Target: an in-plane stress of -2.523 GPa for Ga5InSbAs5 (P3m1), within 0.200 GPa. The setting to vary is the biaxial strain in the (0001) plane. All runs use SevenNet-l3i5 in SevenNet. Only -2.4, -1.2, +1.2 and +2.4 % can be used. Other settings are not available for runs.

The opening run uses -1.2 %. It yields -1.229 GPa.

The value so far is too high. It is known that more stretching needs more tensile stress. The next setting is therefore -2.4 %. It gives -2.563 GPa.

The target is met. The search ends here, after two runs.

By interpolation, the setting for exactly -2.523 GPa is about -2.36 %.